Worked exercise: from a list of 11 crystals of space group P6_3/mmc, identify one with a linear thermal expansion coefficient at 300 K of 20 ×10⁻⁶/K, give or take 1 ×10⁻⁶/K. The calculations use PET-OMAD-S in UPET and are done one by one. The table below gives the shear modulus of each candidate, taken from earlier calculations.

| candidate | shear modulus (GPa) |
|---|---|
| LiZn3 | 35.20 |
| Li3N | 51.27 |
| BaLiBi | 20.56 |
| KZnSb | 19.67 |
| AlAgO2 | 63.07 |
| Ti2Sn | 53.60 |
| ZrBeSi | 117.37 |
| KLiTe | 12.89 |
| BaAgBi | 22.60 |
| BaMg2 | 10.33 |
| Au | 21.74 |

Previous results for crystals of space group P6_3/mmc suggest that a higher shear modulus generally accompanies a smaller linear thermal expansion coefficient at 300 K. The choice of candidate is guided by this.

Take Ti2Sn first. Its calculated linear thermal expansion coefficient at 300 K is 13 ×10⁻⁶/K. The target has not been reached, and so the next choice is LiZn3, with a lower shear modulus (35.20 GPa). This gives 34 ×10⁻⁶/K. Drawing a straight line through the two most recent results, we expect the target near a shear modulus of 47.47 GPa. The closest remaining candidate is Li3N, at 51.27 GPa, which yields 24 ×10⁻⁶/K. The search closes without a result. Both the rule used to choose candidates and the values computed so far point to a shear modulus in the interval from 51.27 GPa to 53.60 GPa, and no candidate left untested lies in it. Of the crystals examined, Li3N came closest, at 24 ×10⁻⁶/K.